# Screening crystals of space group Pmmn for a target Debye temperature

Which of 15 crystals of space group Pmmn has a Debye temperature of 479.74 K, within 20.00 K? The candidates are calculated one by one with PET-OMat-S in UPET. The table below gives, for each candidate, the mean nearest-neighbour distance from earlier calculations.

| candidate | mean nearest-neighbour distance (Å) |
|---|---|
| Ni3Pd | 2.505 |
| SrLaPd4Ge4 | 2.705 |
| NiCu2Sn | 2.607 |
| HfVNi4 | 2.491 |
| Cu3Pb | 2.583 |
| WSiGe | 2.637 |
| ZrVN2 | 2.141 |
| CoCu | 2.456 |
| TaVNi4 | 2.496 |
| Cu3Bi | 2.595 |
| ScZrN2 | 2.270 |
| Cu3Ag | 2.581 |
| CuAg | 2.678 |
| TiNiSi2 | 2.383 |
| ScInN2 | 2.264 |

Within crystals of space group Pmmn, earlier results show a lower Debye temperature mostly accompanying a larger mean nearest-neighbour distance, which guides the selection. The search begins with HfVNi4, which gives 347.94 K. The result lies below the target. Moving to a smaller mean nearest-neighbour distance, the next candidate is TiNiSi2, at 2.383 Å, and it gives 489.69 K. This crystal is the one looked for, and no further candidates need to be examined.